### Finding a wanted volume per atom among crystals of space group R-3

We search 9 crystals of space group R-3 for a volume per atom of 10.5 Å³ within 0.4 Å³, computing one candidate at a time with PBE in the unnamed code. Here is the known mean atomic mass of each candidate.

| candidate | mean atomic mass (u) |
|---|---|
| CrFeO3 | 31.2 |
| ZnSnO3 | 46.4 |
| In2S3 | 65.2 |
| Ba2BiSbO6 | 70.1 |
| VMnB2O6 | 22.3 |
| Al2S3 | 30.0 |
| SrSnB2O6 | 32.4 |
| FeCuC2O6 | 23.9 |
| Ga2S3 | 47.1 |

Earlier results for crystals of space group R-3 show that a higher mean atomic mass mostly goes with a larger volume per atom. We use this to choose the next candidate.

First you compute VMnB2O6 and get 9.3 Å³.

To raise the value, you take FeCuC2O6, with a higher mean atomic mass (23.9 u), and obtain 9.8 Å³.

The result lies below the target. You move to a higher mean atomic mass and pick Al2S3 (30.0 u), which yields 18.0 Å³.

After three runs, the search stops. The results and the search rule put the mean atomic mass of the wanted crystal between 23.9 u and 30.0 u. No untried candidate falls in this window, so the search returns no crystal. Of all results, FeCuC2O6 comes closest, with 9.8 Å³.